# The product of resistivity and mean free path of LaH2 (fluorite) as a function of the biaxial strain in the (001) plane

Calculations with VASP 6.6.1, using PBEsol, are employed to determine the biaxial strain in the (001) plane at which the product of resistivity and mean free path of LaH2 (fluorite) equals 16.82 ×10⁻¹⁶ Ω m² to within 0.01 ×10⁻¹⁶ Ω m². Calculations are, however, available only at 0, +1, +2 and +3 %, so the answer must be drawn from these settings alone.

We begin at +3 %, which gives 17.05 ×10⁻¹⁶ Ω m².

At the extreme setting tried first, the value came out too high. This leaves only the settings on one side of it, and of these +1 % is the next to be tried, yielding 16.82 ×10⁻¹⁶ Ω m². With the target met to within the tolerance, nothing further is required.